At which biaxial strain in the (11-20) plane does the strain normal to the plane of GaAs (wurtzite) reach 1.03 %, within 0.20 %? We answer this with LDA calculations in SIESTA. The available runs cover -3, -1.5, +1.5 and +3 % and no other settings.

We start at +1.5 % and obtain -0.78 %.

The value so far is too low. Since a crystal that is stretched in a plane usually gets thinner across it, the search moves to -3 %, which gives 2.07 %.

The last two runs, joined by a straight line, point to roughly -1.4 %. At -1.5 %, the nearest available setting, the result is 0.94 %.

That is within the tolerance, which ends the search after three runs.